The aim is to find the biaxial strain in the (110) plane at which TaCrO4 (I4_1md) has an effective hole mass of 1.84 mₑ, within 0.01 mₑ. The runs were made with PBEsol in VASP. For this question the available settings are 0, +0.8, +1.6 and +2.4 %. No other values can be computed.

The search starts at +2.4 %, with a result of 1.91 mₑ. The first run used a setting at one end of the available range, and its result was too high. Only settings on one side of it remain, so the next run uses +1.6 %, which gives 1.89 mₑ. A straight line through the last two runs reaches the target at about −0.40 %. The nearest available setting is 0 %, which gives 1.80 mₑ. Following a straight line through the last two runs, the target lies near +0.71 %. The next run uses +0.8 %, the nearest setting, and gives 1.84 mₑ. The result lies within the tolerance, and the search stops here.